We look among 14 films that contain indium for one whose surface energy is 0.542 J/m², to within 0.100 J/m². Each candidate is calculated separately with r2SCAN+D3(BJ) in the unnamed plane-wave code. From earlier calculations, the mean nearest-neighbour distance of each candidate is already known:

```
candidate          crystal structure    film  mean nearest-neighbour distance (Å)
InAu3Sb2(001)                 I4/mmm   8.6 Å                                 2.75
InBiO3(11-20)                    R3c   8.8 Å                                 2.11
GaInS3(11-20)                    R3c   6.4 Å                                 2.32
Hf2InPt2Sb(110)                I-42d   4.5 Å                                 2.62
Sc4InN5(100)                    C2/m  18.4 Å                                 2.15
Lu3InN4(010)                    C2/m   8.3 Å                                 2.22
GaInAsP(11-20)                   R3m   6.2 Å                                 2.41
ScInCdO4(11-20)                  R3m   8.5 Å                                 2.08
GaInP2(11-20)                   P3m1  10.0 Å                                 2.38
ScInCu2O4(11-20)               P-3m1   8.1 Å                                 1.88
InGaZnO4(11-20)                  R3m   6.6 Å                                 1.93
In5AsP3N(010)                   Imm2   6.1 Å                                 2.43
In6SbAs2P3(10-10)               P31m  13.0 Å                                 2.57
Al2GaInN4(100)                   I-4  11.3 Å                                 1.88
```

Earlier results on films that contain indium link the two properties. Where the mean nearest-neighbour distance is larger, the surface energy is mostly lower, and this guides which candidate to try.

Starting with GaInAsP(11-20), we get a surface energy of 0.879 J/m². Above target. Next is In5AsP3N(010), with a larger mean nearest-neighbour distance of 2.43 Å. Result: 0.901 J/m². In5AsP3N(010) went the wrong way, against the rule of thumb. The mean nearest-neighbour distance does not decide everything. We continue. Since that is too high, we pick a crystal with a larger mean nearest-neighbour distance, namely In6SbAs2P3(10-10) at 2.57 Å. It gives 0.651 J/m². A straight line through the last two results puts the target at a mean nearest-neighbour distance of about 2.63 Å. Of the candidates left, Hf2InPt2Sb(110) comes nearest, at 2.62 Å, and gives 1.944 J/m². The rule of thumb fails for Hf2InPt2Sb(110): its result moves away from the target. The mean nearest-neighbour distance is not the whole story, and we keep going. Since that is too high, we pick a crystal with a larger mean nearest-neighbour distance, namely InAu3Sb2(001) at 2.75 Å. It gives 0.494 J/m². So InAu3Sb2(001) is the answer, with 0.494 J/m². We needed five runs.